## Search for a given formation energy among crystals that contain sulfur

Which of 11 crystals that contain sulfur has a formation energy of −0.5188 eV/atom, within a tolerance of 0.0500 eV/atom? To answer this, the formation energy is computed for each candidate in turn with PBEsol in Quantum ESPRESSO 7.5. The candidates and their known values of the mean atomic mass are presented in the following table.

| candidate | mean atomic mass (u) |
|---|---|
| Pb2SeS (Pmn2_1) | 131 |
| ZnCd2TeS2 (P3m1) | 80 |
| PbS (zinc blende) | 120 |
| GeSnTeS (R3m) | 88 |
| PdPtS2 (I4_122) | 91 |
| TiNb2VS8 (Cm) | 45 |
| La3AgSiS7 (P6_3) | 65 |
| CaCuS2 (P4/mmm) | 42 |
| MgZn4SeS4 (R3m) | 49 |
| BaHfS3 (P3m1) | 82 |
| BaS (rock salt) | 85 |

Among crystals that contain sulfur, previous calculations indicate that a higher mean atomic mass generally accompanies a higher formation energy. The search is directed accordingly. The initial candidate, GeSnTeS, gives a value of −0.2656 eV/atom. Because this value is above the target, the next calculation concerns ZnCd2TeS2, whose mean atomic mass is lower, at 80 u. It returns −0.4838 eV/atom. Accordingly, this is the crystal sought, and no further candidates need to be examined.